Tuning the volume per atom of CdAs2 (I4_122) by share of As replaced by P

Target: volume per atom of CdAs2 (I4_122) equal to 23.074 Å³ ± 0.100 Å³, varying the share of As replaced by P. Method: PBEsol, run in VASP 6.6.1. Calculations are available only at the following settings: 0, 25, 50, 75 and 100 %.

The first run, at 100 %, gives 21.712 Å³.

An extreme setting was used first and gave a value below the target. The search is thus confined to the settings on the opposite side, of which 50 % is taken next. It yields 23.133 Å³. The result lies within the tolerance, so the search ends here.